Ta5NbC6 (Pmmm): finding the biaxial strain in the (001) plane that gives the wanted volume per atom

This page records a search for the biaxial strain in the (001) plane that brings the volume per atom of Ta5NbC6 (Pmmm) to 10.71 Å³ (tolerance 0.02 Å³), using PBEsol in Quantum ESPRESSO. Runs are possible at -1.5, -0.75, 0, +0.75 and +1.5 % and at no other settings.

I started at 0 %, which gives 10.95 Å³.
The result so far is too high. Since stretching a crystal usually gives it more volume, I moved to -0.75 %, which gives 10.83 Å³.
From a linear estimate over the last two runs, the target should be near -1.50 %. The nearest setting I can use is -1.5 %: 10.72 Å³.
This lies within the tolerance, which ends the search after three runs.

I have put every run from the steps above into the following table, in the order they were made.

<table>
<tr><th>strain (%)</th><th>volume per atom (Å³)</th></tr>
<tr><td>0</td><td>10.95</td></tr>
<tr><td>-0.75</td><td>10.83</td></tr>
<tr><td>-1.5</td><td>10.72</td></tr>
</table>